Which biaxial strain in the (001) plane gives ZnCd2SeS2 (I-4m2) a mean nearest-neighbour distance of 2.4594 Å, within 0.0009 Å? Runs with Stillinger-Weber in LAMMPS settle it. The search is limited to -1, -0.5, 0, +0.5 and +1 %, as runs at other settings are not possible.

Starting at 0 % gives 2.4640 Å.

So far the result is too high. Because stretching a crystal usually moves its atoms apart, the search moves to -0.5 %, which gives 2.4594 Å. This meets the target of 2.4594 Å within the tolerance, and the search ends after two runs.